### Pressure as a control parameter for the density of NiRu2SiGe2 (P3m1)

Calculations with PBEsol in GPAW 26.7.0 are used to locate the pressure at which NiRu2SiGe2 (P3m1) has a density of 9.517 g/cm³, within 0.020 g/cm³. Calculations are available only at 0, 3, 6, 9 and 12 GPa.

A first calculation at 0 GPa yields 9.281 g/cm³. It is known that pressure raises the density. Given a result that is too low, the search continued with 3 GPa, which gave 9.405 g/cm³. A straight line through the last two runs reaches the target at about 5.7 GPa. The nearest available setting is 6 GPa, which gives 9.526 g/cm³. The value falls within the tolerance, which ends the search after three runs.

The table below lists all runs described above in the order in which they were carried out.

```
pressure (GPa)  density (g/cm³)
0                         9.281
3                         9.405
6                         9.526
```